# Biaxial strain in the (001) plane needed to reach a target volume per atom in ZrTiSe4 (I-4m2)

For ZrTiSe4 (I-4m2), the question is which biaxial strain in the (001) plane gives a volume per atom of 23.958 Å³, within 0.090 Å³. Calculations with GFN1-xTB, run in tblite, are used to answer it. The runs were limited to 0, +1.5, +3 and +4.5 %, and any answer has to be chosen from among these settings.

Run one is made at 0 %. It gives 23.320 Å³. Because stretching a crystal usually gives it more volume, a result that is too low tells us which side to search on. The next run uses +3 % and gives 24.164 Å³. Since the target falls between the values at 0 % and +3 %, we try +1.5 %, which lies between them, and obtain 23.721 Å³. Here the target falls in a gap. The results for the neighbouring settings +1.5 % and +3 % lie on either side of 23.958 Å³, and neither is within the tolerance. The nearest is +3 %, which gives 24.164 Å³. A linear estimate between the two places the target at roughly +2.3 %.